The task is to find, among 13 crystals that contain hafnium, one with a density within 0.300 g/cm³ of 12.793 g/cm³. Each candidate requires a separate PBEsol calculation in VASP. The mean atomic mass of each candidate, known beforehand, is given in the table.

| candidate | mean atomic mass (u) |
|---|---|
| HfTiTa2Si8 (P2) | 67.74 |
| Ba2Zr3HfSn2O12 (Cm) | 57.81 |
| HfSi2 (Fddd) | 78.22 |
| ZrHfSiSnS8 (Pmmm) | 56.08 |
| ZrHfTi2Si8 (Cm) | 49.18 |
| Hf3Zn2Au (P-3m1) | 143.87 |
| ZrHf2SiO8 (P-4m2) | 50.36 |
| Zr3Hf (P6_3/mmc) | 113.04 |
| KEuHfNbO6 (F-43m) | 55.84 |
| HfSe2 (P2_1/c) | 112.14 |
| Zr2HfNbO8 (P-4m2) | 48.49 |
| HfZnO3 (R-3) | 58.37 |
| Hf2Si6GeC7 (P3m1) | 42.64 |

Earlier results for crystals that contain hafnium show that those with a higher mean atomic mass mostly have a higher density. This guides the choice of the next candidate.

The first candidate is HfTiTa2Si8, with a density of 7.742 g/cm³. Too low. Next: Zr3Hf, with a higher mean atomic mass (113.04 u). Result: 8.438 g/cm³. The result falls short of the target. The next candidate has a higher mean atomic mass: Hf3Zn2Au (143.87 u), giving 13.315 g/cm³. Outcome after three runs: no match. Expected range of mean atomic mass, from the results and the search rule: 113.04 u to 143.87 u. Untried candidates in this range: none. Closest result: Hf3Zn2Au, at 13.315 g/cm³.